For KLaZr2O6 (I-42m), we look for the pressure that gives a mean nearest-neighbour distance of 2.209 Å (within 0.001 Å). Calculations with PBE in CP2K will tell us. We can only run the calculation at a fixed set of settings. These are 0, 1.5, 3 and 4.5 GPa.

First try: 0 GPa. This gives 2.216 Å. Physics tells us that pressure usually brings the atoms closer together. The value is too high, so we step to 1.5 GPa. The result is 2.209 Å. This is close enough to the target of 2.209 Å. We stop here.